Here is the question. At which thickness of a film with (010) faces does the ionisation energy of KCSN (Pbcm) reach 5.941 eV, within 0.008 eV? We answer it with PBEsol calculations in Quantum ESPRESSO. There are runs at 6.6, 9.9, 13.1 and 16.4 Å. Those are the only settings we can use.

Start with 6.6 Å. The value comes out at 6.170 eV.

With the extreme setting yielding an excessive value in the first run, the remaining candidates all lie on a single side. The subsequent calculation at 13.1 Å returns 5.963 eV.

We moved toward the target but stopped short. The next run is at 16.4 Å, further on. That gives 5.944 eV.

That is close enough to the target. The search took three runs.

Here are all the runs from above, in the order they were made.

```
thickness (Å)  ionisation energy (eV)
6.6                             6.170
13.1                            5.963
16.4                            5.944
```